Crystals that contain oxygen selected by effective electron mass

This section identifies which of 11 crystals that contain oxygen has an effective electron mass of 0.25 mₑ, within 0.02 mₑ. The effective electron mass is calculated for one candidate at a time with LDA in GPAW. All structures had been relaxed with PBEsol prior to the calculations reported here. Earlier calculations give the band gap of each candidate, as listed in the following table.

<table>
<tr><th>candidate</th><th>band gap (eV)</th></tr>
<tr><td>MgMoO4 (I4_1/amd)</td><td>3.587</td></tr>
<tr><td>MgZnAl4O8 (F-43m)</td><td>4.447</td></tr>
<tr><td>LiInO2 (P4_12_12)</td><td>1.677</td></tr>
<tr><td>SiGeSn2O8 (Pmmm)</td><td>1.003</td></tr>
<tr><td>SiGeO4 (P2)</td><td>4.175</td></tr>
<tr><td>HfGeSn2O8 (Pmmm)</td><td>1.157</td></tr>
<tr><td>HfSiO4 (P2)</td><td>4.564</td></tr>
<tr><td>In4GeO8 (C2/m)</td><td>1.018</td></tr>
<tr><td>BaSrHfSnO6 (I-4)</td><td>3.992</td></tr>
<tr><td>HfSnPb2O6 (I4mm)</td><td>2.328</td></tr>
<tr><td>MgAgBO3 (P6_3/mmc)</td><td>0.501</td></tr>
</table>

Earlier calculations on crystals that contain oxygen indicate that band gap and effective electron mass mostly rise together: a larger band gap usually accompanies a larger effective electron mass. The candidates are chosen accordingly.

The initial calculation, for LiInO2, yields 0.33 mₑ. As the result exceeds the target, the next candidate has a smaller band gap. This is In4GeO8, at 1.018 eV, which gives 0.20 mₑ. A straight line through the last two results places the target at a band gap of about 1.271 eV. Of the remaining candidates, HfGeSn2O8 comes closest (1.157 eV) and gives 0.25 mₑ. With its result inside the tolerance, this crystal is the one sought, and no further candidates are examined.